# Adjustment of thickness of a film with (111) faces to reach a prescribed electron affinity for K2S (antifluorite)

The thickness of a film with (111) faces at which the electron affinity of K2S (antifluorite) reaches 1.39 eV within 0.01 eV is sought. It is determined by PW91 calculations with Quantum ESPRESSO 7.5. The crystal structures were relaxed with r2SCAN before these calculations. The settings available for runs are limited to 4.3, 8.6, 12.9 and 17.2 Å.

The calculation at 12.9 Å yields 1.24 eV.

Too low. A second run at 8.6 Å is needed to establish the direction and gives 1.29 eV.

The last step went the right way but not far enough, so 4.3 Å is tried next. It gives 1.39 eV.

With this, 1.39 eV is matched within the tolerance after three runs, and the search is closed.